The share of C replaced by Si required for a chosen Debye temperature in C (diamond)

The Debye temperature of C (diamond) depends on the share of C replaced by Si. We seek the setting that gives 1712.11 K, within 80.00 K, using calculations with WC in SIESTA. Only the settings 0, 12.5, 50, 87.5 and 100 % may be used for runs. Intermediate values are not accessible.

The calculation at 0 %, our starting point, gives 2201.52 K. The first run was made at the extreme setting, and the value obtained is too high. Only settings on one side remain, so 50 % is taken next. It gives 1153.05 K. From a linear estimate based on the last two runs, the target should be reached at about 23 %. The run at 12.5 %, the nearest possible setting, gives 1714.50 K. This value is close enough to 1712.11 K, and the search is complete after three runs.